### Determination of the pressure at which ZnPt (P4/mmm) attains a prescribed mean nearest-neighbour distance

The task is to find the pressure at which the mean nearest-neighbour distance of ZnPt (P4/mmm) reaches 2.638 Å, within 0.002 Å. This is answered by calculations with PET-OMAD-S in UPET. A run may be performed at each of the settings 0, 2.5, 5 and 7.5 GPa, but at no other setting.

At 0 GPa, the first calculation yields 2.651 Å. With the value too high, the choice of the next setting follows from physics: pressure usually brings the atoms closer together. The run at 5 GPa gives 2.628 Å. A linear estimate from the last two results places the target at about 2.8 GPa. The closest setting available, 2.5 GPa, gives 2.639 Å. This is within the tolerance, and the search ends here.

The table below summarises every run described so far, arranged in the order of execution.

```
pressure (GPa)  mean nearest-neighbour distance (Å)
0                                             2.651
5                                             2.628
2.5                                           2.639
```